This section reports on a search for the share of Ga replaced by Al at which ScNbGa2Sb2 (Amm2) attains a volume per atom of 19.306 Å³, with a tolerance of 0.004 Å³. All runs use PBEsol in VASP. Runs are possible at 0, 25, 50, 75 and 100 % and at no other settings.

The initial run was made at 25 % and produced 19.357 Å³.

The value exceeds the target, but from one run it cannot be told which way to go. A second calculation at 0 % was carried out for this reason and yielded 19.379 Å³.

A linear estimate from the last two results places the target at about 83 %. The run was made at 75 %, the closest setting available, and yielded 19.308 Å³.

The search is therefore complete, having required three runs in total.